## Search over pressure for a set minimum direct gap of Ge4Te3Se (Pm)

The question is which pressure brings the minimum direct gap of Ge4Te3Se (Pm) to 0.19 eV, within 0.01 eV. Calculations with r2SCAN in VASP answer it. The set of possible settings is limited to 0, 2, 4 and 6 GPa.

Run one is at 0 GPa. It gives 0.49 eV. The first setting lay at the edge of the range. The resulting value was too high. The search could only continue in one direction. It continued with 4 GPa. The value there is 0.28 eV. A straight line through the last two runs reaches the target near 5.7 GPa. The nearest available setting is 6 GPa. It gives 0.19 eV. This matches the target within the tolerance. The search ends here.

The runs are collected below. They are listed in the order they were carried out.

```
pressure (GPa),minimum direct gap (eV)
0,0.49
4,0.28
6,0.19
```